This search looks for the share of Ta replaced by Hf that gives TaC (rock salt) a heat capacity at 300 K of 18.50 J/(K·mol of atoms) ± 0.03 J/(K·mol of atoms). The runs are made with PET-OMAD-S in UPET 0.3.1. Runs are possible only at 0, 25, 50, 75 and 100 %.

A first calculation at 75 % yields 19.00 J/(K·mol of atoms). The result lies above the target. The direction is not yet known from a single run. A second run at 25 % gives 18.60 J/(K·mol of atoms).

The result is still short of the target, though it moved the right way. The next run, at 0 %, gives 18.52 J/(K·mol of atoms). The result is close enough to the target. No further runs are needed.